Target: a degree of spin polarisation near the Fermi level of 70.0 %, within 3.0 %, among 10 crystals that contain ruthenium. Each candidate is calculated separately with WC in FLEUR MaX-R8.1. Structures: relaxed with PBEsol prior to the calculations reported here.

Known mean atomic mass of the candidates:

```
candidate,structure,mean atomic mass (u)
NiPt2RuSi4,Pm,82.78
GdRu3,Cu3Au type,115.11
CoCuRu2,Pmm2,81.15
Co3Cu2Ru,Pmmm,67.49
CoRu,R-3m,80.00
MnCoRuSi,F-43m,60.76
CoNiPt4Ru2,R-3m,137.51
CoNiRu,P3m1,72.90
Co5Ru,Amm2,65.96
Co8NiRu,P3m1,63.12
```

The selection uses a trend seen in earlier results for crystals that contain ruthenium: a higher mean atomic mass mostly comes with a lower degree of spin polarisation near the Fermi level.

1. First, Co5Ru is calculated, giving 9.5 %.
2. The value is below the target. The next candidate, MnCoRuSi, has a lower mean atomic mass (60.76 u) and gives 98.7 %.
3. A straight line through the previous two results gives a mean atomic mass of about 62.43 u for the target. Next is Co8NiRu (63.12 u), the nearest remaining, with 44.2 %.

The closest result was that of Co8NiRu, 44.2 %. By the computed values and the search rule, the wanted mean atomic mass lies between 60.76 u and 63.12 u. The list of untried candidates contains none in this range, and the search ends here without a match.